## Which of the crystals that contain gallium has the required minimum direct gap?

We are given 11 crystals that contain gallium and wish to find one whose minimum direct gap lies within 0.1 eV of 0.5 eV. The minimum direct gap is computed for a single candidate at a time, with RPBE in Elk 10.4.9. Before these calculations were made, each structure was relaxed using PBEsol. The known mean atomic masses of the candidates are these.

```
candidate	structure	mean atomic mass (u)
Al2GaAsP2	I-4m2	43
YSc2GaN4	P2/m	38
AgGaS2	I-42d	60
AlGaCu2O4	P-3m1	36
AlGa2N3	P3m1	35
GaN	zinc blende	42
Ga3InP4	P-43m	56
Al2GaSb2As	I-4m2	74
GaP	zinc blende	50
AlGaAg2O4	P-3m1	47
AlGa2As3	P3m1	65
```

In earlier results for crystals that contain gallium, those with a higher mean atomic mass have mostly had a smaller minimum direct gap, so we choose candidates with this in mind. We begin with Al2GaAsP2, and its minimum direct gap is found to be 1.8 eV. The result is above the target. The next candidate should have a higher mean atomic mass, and AlGa2As3, at 65 u, gives 0.9 eV. Since the value is too high, we choose Al2GaSb2As, with a higher mean atomic mass of 74 u, and obtain 0.5 eV. That matches the target of 0.5 eV, so this crystal is the one sought.